## Setting the volume per atom of Si2SnO6 (C2) by adjustment of the share of O replaced by S

Calculations with VASP, using PBEsol, are employed to determine the share of O replaced by S at which the volume per atom of Si2SnO6 (C2) equals 18.30 Å³ to within 0.20 Å³. Calculations are, however, available only at 0, 33.3, 50, 83.3 and 100 %, so the answer must be drawn from these settings alone.

The first run, at 33.3 %, gives 17.88 Å³. The value falls short of the target. Since one run alone does not reveal the direction of change, a further calculation is performed at 0 %, yielding 14.15 Å³. The change moved the value away from the target, and 50 %, on the opposite side, is tried next. This yields 18.83 Å³. Thus no available setting reproduces the target of 18.30 Å³ to within the tolerance. It lies between the values obtained for the adjacent settings 33.3 % and 50 %. The closer is 33.3 %, with 17.88 Å³, and interpolating in a straight line between the two gives about 41 %.

The table that follows sets out all of these runs in the sequence in which they were performed.

\begin{tabular}{lr}
\hline
share replaced (\%) & volume per atom (Å³) \\
\hline
33.3 & 17.88 \\
0 & 14.15 \\
50 & 18.83 \\
\hline
\end{tabular}